We determine the strain along [1-100] under uniaxial stress at which the volume per atom of MgZnO2 (R-3m) reaches 9.63 Å³ to within 0.01 Å³, using PBEsol calculations in VASP 6.6.1. The search is restricted to the discrete settings -2, -1, 0, +1 and +2 %.

An initial run at -2 % yields 9.46 Å³. The present value is too low. Because stretching a crystal usually gives it more volume, the appropriate next setting is 0 %, and this yields 9.54 Å³. A linear estimate based on the last two runs places the target near +2.3 %. The closest setting available is +2 %, which yields 9.63 Å³. Agreement with 9.63 Å³ is thus achieved within the tolerance, concluding the search after three runs.

For reference, the complete set of runs is given below in order of execution.

| strain (%) | volume per atom (Å³) |
|---|---|
| -2 | 9.46 |
| 0 | 9.54 |
| 2 | 9.63 |